## Locating a crystal with a given density among crystals of three elements

Using LDA in GPAW, we calculate the density of 13 crystals of three elements one at a time until one comes to 6.9 g/cm³, within 0.2 g/cm³.

As a guide, the following table lists the mean atomic mass of each candidate, which is known beforehand.

| candidate | structure | mean atomic mass (u) |
|---|---|---|
| TiNbO4 | P-42_1m | 34 |
| AlB3P4 | P-43m | 23 |
| GaB2P3 | I-4m2 | 31 |
| Si2GeSn | Pmm2 | 62 |
| NiSiGe | P4/nmm | 53 |
| Sr2PCl | R-3m | 60 |
| LuCuS2 | P3m1 | 76 |
| ZnIn2Se4 | I-4 | 87 |
| ScCuS2 | P3m1 | 43 |
| TiNiSi | half-Heusler | 45 |
| Ta2NbC3 | P-3m1 | 82 |
| Sc4SbAs3 | Pm-3m | 66 |
| BiIO | P4/nmm | 117 |

Earlier results for crystals of three elements show that those with a higher mean atomic mass mostly have a higher density. This guides the choice of the next candidate.

The search begins with Sc4SbAs3, which gives 5.4 g/cm³.

That is too low, so next we take a crystal with a higher mean atomic mass: Ta2NbC3, whose mean atomic mass is 82 u. It gives 12.7 g/cm³.

To bring the value down, we pick LuCuS2, whose mean atomic mass of 76 u is lower. This yields 6.9 g/cm³.

The search is therefore over: this crystal meets the requirement.